Which of 9 crystals that contain tin has a transverse speed of sound of 4.001 km/s, within 0.080 km/s? To answer this, the transverse speed of sound is calculated for one candidate at a time with PET-OMat-S+D3(BJ) in UPET.

Values of the mean nearest-neighbour distance for all candidates, obtained in earlier calculations, are collected in the table below.

```
candidate   structure  mean nearest-neighbour distance (Å)
SiSn3C4         P-43m                                 2.02
K4SnI6           Pbam                                 3.33
SnO2             Pa-3                                 2.10
MgCdSn2As4        I-4                                 2.61
Sn3N4          P6_3/m                                 2.04
Cd2Sn2AsP3         C2                                 2.54
Mg2SiSnN4          Pc                                 1.90
Mg3SiSn2N6       P31m                                 1.91
Si6GeSn5         P3m1                                 2.48
```

For crystals that contain tin, previous results indicate that the mean nearest-neighbour distance and the transverse speed of sound tend to move in opposite directions, a larger mean nearest-neighbour distance mostly accompanying a lower transverse speed of sound. The next candidate is chosen with this in mind.

For K4SnI6, the first candidate, the transverse speed of sound comes out at 1.303 km/s. The result is below the target, which points to a crystal with a smaller mean nearest-neighbour distance. SnO2, whose mean nearest-neighbour distance is 2.10 Å, gives 3.733 km/s. On a straight line through the two latest results, the target corresponds to a mean nearest-neighbour distance of about 1.96 Å. Among the remaining candidates Mg3SiSn2N6 is nearest, with 1.91 Å. Its value is 3.831 km/s. That falls short, so the next candidate is Mg2SiSnN4, with a smaller mean nearest-neighbour distance of 1.90 Å. The calculation gives 3.990 km/s. This is the crystal sought, as its value is close enough to 4.001 km/s.